## Matching a wanted maximum zone-centre phonon frequency without LO shift within crystals of space group F-43m

Among 12 crystals of space group F-43m, I looked for one with a maximum zone-centre phonon frequency without LO shift of 331.6 cm⁻¹, within 20.0 cm⁻¹. I calculated the maximum zone-centre phonon frequency without LO shift with MACE-MPA-0 in MACE, one candidate at a time. Each candidate is listed below with its mean atomic mass, known in advance.

| candidate | mean atomic mass (u) |
|---|---|
| BaSrHfVO6 | 55.04 |
| MnInAgPd | 96.01 |
| InAu2Sn | 156.87 |
| TaRhWMo | 140.91 |
| Al2AsP | 39.96 |
| SiSnS4 | 45.84 |
| AlCu2Ru | 63.79 |
| MnCoIrSi | 83.54 |
| TiNi4PbO8 | 44.13 |
| LuZnAlPd | 93.44 |
| KLaScHfO6 | 49.74 |
| Li2AgSn | 60.12 |

Among crystals of space group F-43m, the earlier calculations mostly pair a higher mean atomic mass with a lower maximum zone-centre phonon frequency without LO shift. I applied this rule only to crystals of space group F-43m when choosing the next candidate.

For the first candidate, TaRhWMo, I obtained 185.7 cm⁻¹.

The value lies below the target, so I went on to MnInAgPd, whose mean atomic mass is lower (96.01 u). It gave 154.5 cm⁻¹.

Against the rule of thumb, MnInAgPd took the value further from the target. The mean atomic mass evidently does not decide everything, but I continued the search. Since the result was too low, the next candidate needed a lower mean atomic mass. I chose AlCu2Ru, with 63.79 u, and got 300.4 cm⁻¹.

A straight line through the last two results puts the target at a mean atomic mass of about 56.90 u. Of the candidates left, BaSrHfVO6 comes nearest with 55.04 u, and it gave 755.9 cm⁻¹.

The last two results place the target at a mean atomic mass of about 63.19 u on a straight line. Nearest among the remaining crystals is Li2AgSn (60.12 u), which gave 321.2 cm⁻¹.

This crystal is the one I was looking for, so the search ends here.